The question is which of 10 crystals of three elements reaches a bulk modulus of 217.20 GPa, within 3.00 GPa. Each candidate is calculated in turn, with PBEsol in the unnamed code. Table: volume per atom for each candidate, from earlier calculations.

| candidate | volume per atom (Å³) |
|---|---|
| HfNbSi2 (R-3m) | 17.497 |
| Mo2Si3Ge (Amm2) | 13.652 |
| MnCo5Pd2 (I4/mmm) | 11.855 |
| Fe4Co3Pd (Im-3m) | 11.666 |
| GaRu3Ge2 (P6/mmm) | 16.374 |
| TiNiGe2 (Pmn2_1) | 14.310 |
| Sc5AlN6 (C2/m) | 10.717 |
| Sc2AlN3 (P4/mmm) | 10.341 |
| SiSn5C6 (P31m) | 14.824 |
| MgV2O4 (spinel) | 10.376 |

Among crystals of three elements, a larger volume per atom mostly goes with a lower bulk modulus, according to earlier results. We use this to choose the next candidate.

First candidate: MgV2O4. Its bulk modulus comes out at 173.87 GPa. The last result is too low, so the search moves to a smaller volume per atom. Sc2AlN3 (10.341 Å³) gives 219.45 GPa. It matches 217.20 GPa within the tolerance. The search ends with this crystal.